This entry searches for the biaxial strain in the (100) plane at which GeBiSbTe4 (Cm) has a volume per atom of 31.025 Å³, within 0.070 Å³. All runs use r2SCAN+rVV10 in VASP 6.6.1. Runs are available only at -3.6, -2.4, -1.2 and 0 %.

The search starts at 0 %. The result is 32.447 Å³.

The value is too high, and stretching a crystal usually gives it more volume. So −2.4 % comes next. It gives 31.517 Å³.

A straight line through the two latest runs meets the target at about −3.7 %. At −3.6 %, the nearest setting, the run gives 31.041 Å³.

This is within the tolerance. The search ends.